Finding the pressure that gives NbMoN2 (P-3m1) a chosen volume per atom

The question here is which pressure brings the volume per atom of NbMoN2 (P-3m1) to 9.90 Å³ within 0.02 Å³. It is answered with LDA calculations in VASP. The choice is limited to 0, 5, 10 and 15 GPa, because runs were possible only at these settings.

Starting at 0 GPa gives a value of 10.03 Å³.

Up to this point the value was too high. It is known that pressure lowers the volume per atom, so the search moved to 5 GPa and obtained 9.90 Å³. This meets the target within the tolerance, which ended the search.